**Target transverse strain of CaO (rock salt) by varying the strain along [110] under uniaxial stress**

Using the unnamed code and r2SCAN+D3(BJ), we sought the strain along [110] under uniaxial stress at which the transverse strain of CaO (rock salt) comes to 0.381 %, with a tolerance of 0.040 %. No setting other than -1.6, -0.8, +0.8 and +1.6 % can be run.

The first run, at -0.8 %, gives 0.178 %. -1.6 % is run next, because the value is too low and a crystal that is stretched in one direction usually shrinks across it. It gives 0.359 %. That is within tolerance, so no further run is needed. The search took two runs.